In-plane stress of Ge5SnN8 (Pm) as a function of biaxial strain in the (100) plane

The biaxial strain in the (100) plane is varied until the calculated in-plane stress of Ge5SnN8 (Pm) comes within 0.30 GPa of -1.57 GPa. All runs use PET-OMat-S in UPET 0.3.1. The setting can take only the values -1, -0.5, +0.5 and +1 %, and no others are available for calculation.

The first run, at +1 %, gives 2.79 GPa. At this stage the result was too high. It is known that more stretching needs more tensile stress. Accordingly, the search moved to -0.5 %, where the calculated value was -1.39 GPa. As this is within the tolerance of the target value, no further runs were made. The search required two runs.